### Which of the crystals that contain germanium has the required maximum zone-centre phonon frequency without LO shift?

The task is to find, among 10 crystals that contain germanium, a crystal whose maximum zone-centre phonon frequency without LO shift is 188.6 cm⁻¹ within 20.0 cm⁻¹. Each candidate is calculated in turn with PBE, using CP2K. From earlier calculations, the mean nearest-neighbour distance of each candidate is already known, as listed below.

```
candidate,structure,mean nearest-neighbour distance (Å)
TiGeO3,cubic perovskite,2.105
GaGeSbS4,I-4m2,2.572
Si5Ge2C3,I-4m2,2.034
GePb3,P-4m2,2.884
Ti3NbSi2Ge2,Pmmm,2.618
ZnGeO2,P3m1,2.013
HfGeO3,cubic perovskite,2.208
CaGeCS,Pmm2,2.216
IrWGe2,Heusler,2.690
Si2Ge3Sn,P3m1,2.467
```

Earlier results for crystals that contain germanium show that those with a larger mean nearest-neighbour distance mostly have a lower maximum zone-centre phonon frequency without LO shift. We use this to guide the choice. We begin with ZnGeO2, and its maximum zone-centre phonon frequency without LO shift is found to be 493.8 cm⁻¹. Since the value is too high, we choose GaGeSbS4, with a larger mean nearest-neighbour distance of 2.572 Å, and obtain 240.3 cm⁻¹. From a linear estimate, a mean nearest-neighbour distance of about 2.686 Å should hit the target. Of the remaining crystals, IrWGe2 is closest at 2.690 Å, and its result is 202.3 cm⁻¹. This is the crystal that meets the target of 188.6 cm⁻¹, and we stop after three runs.